**Finding the thickness of a film with (100) faces that gives GeO2 (rutile) a chosen electron affinity**

The aim here is to find the thickness of a film with (100) faces at which the electron affinity of GeO2 (rutile) reaches 5.76 eV, to within 0.01 eV. This was done with calculations using HSE03 in VASP. All structures had first been relaxed with PBEsol, and these relaxed structures were then used for the calculations. In practice, runs were possible at the following settings and no others: 4.4, 6.6, 8.9 and 11.1 Å.

I started at 8.9 Å, which gives 5.86 eV. This is too high, and one run does not show which way to go, so a second run was made at 4.4 Å. It gives 5.65 eV. Since the target falls between the values at 4.4 Å and 8.9 Å, I tried 6.6 Å, which lies between them, and it gives 5.76 eV. The result is within the tolerance of the target, so the search finished after three runs.